Our target is a maximum zone-centre phonon frequency without LO shift of 329.1 cm⁻¹ for Ga2SeS (R3m), with a tolerance of 1.0 cm⁻¹. The quantity to vary is the biaxial strain in the (0001) plane. Calculations are done with rev-vdW-DF2 in VASP. Runs are possible only at the settings -1, 0, +1 and +2 %.

Start with a run at +2 %. This gives 313.5 cm⁻¹. A first result below the target at the outermost setting leaves only one direction open. The search therefore turns to +1 % and finds 319.9 cm⁻¹. We draw a straight line through the last two results. It meets the target near -0.4 %. We run at 0 %, the closest setting, and get 326.3 cm⁻¹. We are closer, but still short of the target. We push on to -1 % and get 332.1 cm⁻¹. No available setting meets the tolerance. The target 329.1 cm⁻¹ falls between the results for -1 % and 0 %, which are neighbours. We report 0 % as the closest, giving 326.3 cm⁻¹. Linear interpolation puts the target near -0.5 %.

Here are all the runs in a single table. The rows follow the sequence of the work.

```
strain (%),"max. phonon at Γ, no LO shift (cm⁻¹)"
2,313.5
1,319.9
0,326.3
-1,332.1
```